Tuning the in-plane stress of TaNbCo6 (P4/mmm) through the biaxial strain in the (100) plane

The aim of this part of the work was to locate the biaxial strain in the (100) plane for which the in-plane stress of TaNbCo6 (P4/mmm) equals 4.60 GPa within a tolerance of 0.90 GPa. The calculations were carried out with PBE in VASP 6.6.1. Since runs are possible only at -2.4, -1.2, +1.2 and +2.4 %, the answer is restricted to these values.

We began at +2.4 %, where the calculation yields 8.06 GPa. It is known that more stretching needs more tensile stress. As the current result was too high, this pointed to −1.2 % as the next setting, and the run there gave −4.91 GPa. The straight line defined by the last two results crosses the target at approximately +1.4 %, so the next run was made at +1.2 %, the nearest available setting. It yields 4.33 GPa. The result is thus within the tolerance, and the search concluded after three runs in total.

For completeness, every run discussed in this section is collected in the following table, arranged in the order in which it was carried out.

| strain (%) | in-plane stress (GPa) |
|---|---|
| 2.4 | 8.06 |
| −1.2 | −4.91 |
| 1.2 | 4.33 |